Which of 10 crystals of space group P3m1 has a band gap of 1.38 eV, within 0.08 eV? I calculated the band gap with LDA (VWN) in FLEUR, one candidate at a time. Before the calculations, the crystal structures had been relaxed with PBEsol.

For all candidates, the mean atomic mass was known beforehand. It is listed here.

| candidate | mean atomic mass (u) |
|---|---|
| Al2GaP3 | 36.1 |
| Al2SbP3 | 44.8 |
| Cd6Se5S | 91.8 |
| MgZn5S6 | 45.3 |
| Zn2BeCd3S6 | 55.8 |
| Si2Ge3Sn | 65.5 |
| GaAlN2 | 31.2 |
| MgZn2O3 | 33.8 |
| In3P2N | 70.1 |
| Co5Ni2Cu | 59.4 |

I relied on a trend seen in earlier results for crystals of space group P3m1: where the mean atomic mass is higher, the band gap mostly falls.

The first candidate is Cd6Se5S, and its band gap comes out as 0.41 eV. The result lies below the target, so the next candidate was In3P2N, with a lower mean atomic mass of 70.1 u. Its result is 0.00 eV. Against the rule of thumb, In3P2N took the result further from the target. The mean atomic mass alone does not decide the outcome, and the search goes on. Since the result is too low, the next candidate has a lower mean atomic mass. I chose Al2SbP3 (44.8 u), which gives 0.00 eV. Too low, so I looked for a lower mean atomic mass and took GaAlN2 (31.2 u). The result is 2.90 eV. A straight line through the last two results puts the target at a mean atomic mass of about 38.3 u. Of the remaining candidates, Al2GaP3 comes nearest, at 36.1 u. It gives 1.43 eV. I therefore take this crystal as the answer to the search, after five runs in total.